This section locates, by mBJ calculations in VASP 6.6.1, the strain along [0001] under uniaxial stress for which the band gap of InN (wurtzite) equals 0.78 eV within 0.01 eV. The calculations start from structures previously relaxed with PBEsol. Calculations are available only at 0, +0.8, +1.6 and +2.4 %.

The calculation at 0 %, the starting point, gives 0.86 eV.

The first run sat at the edge of the available settings and exceeded the target. The search therefore moved inward to +1.6 %, where the result was 0.78 eV. This result lies within the tolerance, which ends the search after two runs.